I looked for a minimum direct gap of 2.69 eV, within 0.10 eV, among 14 films with (100) faces. Each candidate was calculated in turn, using PBEsol in VASP 6.6.1. These are the mean nearest-neighbour distances from earlier calculations, one per candidate.

| candidate | crystal structure | film | mean nearest-neighbour distance (Å) |
|---|---|---|---|
| ScInO3(100) | C2/m | 5.7 Å | 2.05 |
| AlGa2As2N(100) | Imm2 | 3.7 Å | 2.13 |
| RbAsC2N2(100) | – | 9 Å, As at the surface | 1.58 |
| CaTiO3(100) | Pnma | 10.9 Å | 1.95 |
| TiSiO4(100) | Cmmm | 6.2 Å | 1.75 |
| Al2Ga2InP5(100) | I-4m2 | 5.9 Å | 2.37 |
| MgSiN2(100) | Pna2_1 | 10.6 Å | 1.78 |
| Cs5Sr2Sb3(100) | I4/mmm | 11.7 Å | 3.57 |
| Sr2HfSnO6(100) | I4/m | 11.4 Å | 2.11 |
| Ga3In2As4P(100) | I-4m2 | 8.2 Å | 2.47 |
| LaCuSeO(100) | P4/nmm | 6.0 Å | 2.32 |
| LuYSc3N5(100) | – | 10 Å, Lu at the surface | 2.12 |
| GaAlN2(100) | Pmn2_1 | 6.3 Å | 1.84 |
| TiO2(100) | I4_1/amd | 7.5 Å | 1.85 |

For films with (100) faces, earlier results show a clear trend. A larger mean nearest-neighbour distance usually means a smaller minimum direct gap. So I picked candidates with that in mind. LaCuSeO(100) came first, with a result of 1.05 eV. That is too low, so I picked a crystal with a smaller mean nearest-neighbour distance: TiSiO4(100), at 1.75 Å. It gave 3.46 eV. A linear estimate from the last two results points to a mean nearest-neighbour distance near 1.93 Å. The closest remaining candidate is CaTiO3(100) (1.95 Å). The result was 2.74 eV. This one fits, so I stopped here.